## Density of ZnCoO2 (Cm) as a function of biaxial strain in the (001) plane

The goal is a density of 5.82 g/cm³ for ZnCoO2 (Cm), within 0.01 g/cm³. The setting varied is the biaxial strain in the (001) plane. Calculations use PBEsol in VASP 6.6.1. Only the settings -2.25, -1.5, -0.75 and 0 % are available for runs.

The starting setting is 0 %. The calculated value there is 5.68 g/cm³.
The current value is too low. It is known that stretching a crystal usually lowers its density. The search therefore moves to −1.5 %, which gives 5.77 g/cm³.
The linear estimate through the two latest points is −2.33 %. Rounded to an available setting, this is −2.25 %. The calculation there gives 5.82 g/cm³.
This meets the tolerance. The workflow ends the search.

The runs described above are listed below in chronological order.

| strain (%) | density (g/cm³) |
|---|---|
| 0 | 5.68 |
| −1.5 | 5.77 |
| −2.25 | 5.82 |